In this section, the shear strain between [0001] and [11-20] was sought at which the band gap of GaP (wurtzite) reached 2.007 eV to within 0.010 eV. The runs were made with G0W0@PBEsol in VASP. Relaxation of the crystal structures had been carried out earlier, with PBEsol. No settings other than 0, +1.8, +3.6 and +5.4 % could be used for the runs.

A first run was made at 0 %. It gave 2.095 eV. The first run used the extreme setting at one end of the available range, and its value was already too high. Only settings on one side of it could therefore bring the value down, and the next run used +1.8 %, which gave 2.075 eV. Moving further in the same direction, to +3.6 %, gave 2.014 eV, since the last step had not gone far enough. It fell within the tolerance, so the search stopped at this point.